**Finding the biaxial strain in the (0001) plane that gave Co3NiGe4 (R3) a set density**

Task: find the biaxial strain in the (0001) plane at which the density of Co3NiGe4 (R3) reached 9.222 g/cm³, within 0.020 g/cm³. Calculations were run with PBEsol in Quantum ESPRESSO. Runs were possible only at -1.6, -0.8, 0, +0.8 and +1.6 %.

The first run, at 0 %, gave 9.055 g/cm³.

So far the result was too low. It is known that stretching a crystal usually lowers its density. On that basis −0.8 % was chosen next. It gave 9.142 g/cm³.

A linear estimate placed the target at about −1.54 %. The run was made at −1.6 % instead, as the nearest possible setting, and gave 9.226 g/cm³.

The result lay within the tolerance, so the search stopped there.

The table below records every run, in the order in which it was carried out.

| strain (%) | density (g/cm³) |
|---|---|
| 0 | 9.055 |
| −0.8 | 9.142 |
| −1.6 | 9.226 |